The question was which of 8 crystals of space group P-3m1 that contain nitrogen reaches a minimum direct gap of 3.28 eV within 0.04 eV, and we answered it by calculating one candidate at a time with rSCAN in VASP. From earlier calculations, the candidates have the following values of volume per atom.

```
candidate,volume per atom (Å³)
AlGa2N3,8.983
Sc2InN3,11.819
Sc2AlN3,10.332
Y2AlN3,12.450
YSc2N3,12.450
YGa2N3,11.085
YIn2N3,13.252
Sc2GaN3,10.730
```

In earlier results for crystals of space group P-3m1 that contain nitrogen, the minimum direct gap was mostly smaller where the volume per atom was larger. The search uses this as a guide.

A first calculation for YIn2N3 yields a minimum direct gap of 1.41 eV. The value is below the target, and the next candidate therefore has a smaller volume per atom. For AlGa2N3, with 8.983 Å³, the result is 3.25 eV. This is within the tolerance, so the crystal sought has been found after two runs.